Which biaxial strain in the (0001) plane gives the wanted strain normal to the plane for AlGaAsP (P3m1)

I want the biaxial strain in the (0001) plane at which the strain normal to the plane of AlGaAsP (P3m1) reaches 0.5 %, within 0.1 %. I calculate it with PBEsol in VASP. The available settings are -1, -0.5, +0.5 and +1 %, and nothing in between.

The first run, at +1 %, gives −0.4 %.
I need to correct a value that is too low. Given that a crystal that is stretched in a plane usually gets thinner across it, the setting to try is −0.5 %. It yields 0.2 %.
A linear estimate gives about −1.25 %. I take −1 %, the nearest setting, and get 0.5 %.
That is within the tolerance, so I stop here.

I collect all runs in the table below, earliest first.

```
strain (%)  normal strain (%)
1                        −0.4
−0.5                      0.2
−1                        0.5
```